# Volume per atom of NiS (NiAs type) as a function of biaxial strain in the (0001) plane

The question addressed here is at which biaxial strain in the (0001) plane the volume per atom of NiS (NiAs type) comes to 13.64 Å³, allowing a deviation of 0.03 Å³. Calculations with MACE-MPA-0, run in MACE, are used to answer it. Calculations in this data set can be run only at 0, +1.2, +2.4 and +3.6 %, and no intermediate settings are available.

The search begins at 0 %, where the result is 13.47 Å³.
The value so far was too low, and since stretching a crystal usually gives it more volume, the search moved to +1.2 %, which gave 13.66 Å³.
That result lies close enough to the target of 13.64 Å³, and no further runs were needed.
Between the runs, exactly 13.64 Å³ would correspond to about +1.07 %, as estimated by interpolation.